We search 12 crystals that contain molybdenum for one with an effective hole mass of 1.757 mₑ within 0.040 mₑ, calculating effective hole mass with r2SCAN+rVV10 in VASP 6.6.1 for one candidate at a time. Structural relaxation was performed with rev-vdW-DF2 before the property calculations. From earlier calculations, the candidates have the following band gaps:

```
candidate,band gap (eV)
WMo2O6 (P3m1),0.53
WMo3Se8 (Imm2),0.97
WMo3S8 (Pmm2),0.96
WMoTe2Se2 (P-6m2),0.44
WMo3O8 (P-6m2),0.58
MoTeSe (P-6m2),0.61
W2Mo2TeSe7 (P3m1),0.72
WMo3S8 (Imm2),0.99
W3MoSe8 (P-6m2),1.00
WMoS4 (Pmma),0.97
WMoO6 (Pmn2_1),1.50
WMoO6 (P2_1/m),1.42
```

Among crystals that contain molybdenum, previous calculations indicate that those with a larger band gap mostly have a larger effective hole mass, which is used to select the next candidate. Starting with WMo2O6, the effective hole mass is 0.523 mₑ. The value falls short of the target. WMoO6 (Pmn2_1), whose band gap is larger at 1.50 eV, is calculated next. It gives 1.732 mₑ. As this result lies within tolerance of the target value, this crystal is the one sought.